## Screening crystals of two elements for a target mean nearest-neighbour distance

Among 12 crystals of two elements, I'm looking for one whose mean nearest-neighbour distance comes to 2.479 Å, within 0.020 Å. Method: rVV10 in the unnamed plane-wave code, one candidate per run. For reference, the mean atomic mass of each candidate, known beforehand:

| candidate | structure | mean atomic mass (u) |
|---|---|---|
| GeS | Pnma | 52.3 |
| CuSn | NiAs type | 91.1 |
| CoI2 | CdI2 type | 104.2 |
| BiSe2 | C2/m | 122.3 |
| GeS2 | P4_2/nmc | 45.6 |
| SiSe2 | P6_3/mmc | 62.0 |
| BP | zinc blende | 20.9 |
| LiAu | CsCl type | 102.0 |
| SnS2 | P4_2/nmc | 60.9 |
| NiSe2 | P6_3/mmc | 72.2 |
| MgCu2 | cubic Laves | 50.5 |
| TiS3 | P2_1/m | 36.0 |

Among crystals of two elements, a higher mean atomic mass has mostly gone with a larger mean nearest-neighbour distance in earlier results, so the search uses that as a guide.

1. I started with SiSe2, which gives a mean nearest-neighbour distance of 2.609 Å.
2. Too high. Going to a lower mean atomic mass, I picked GeS2 (45.6 u), which gives 2.279 Å.
3. A straight line through the last two results puts the target at a mean atomic mass of about 55.5 u. Among the remaining candidates, GeS comes nearest, at 52.3 u. It gives 2.487 Å.

So this crystal is the one, and no further candidates need checking.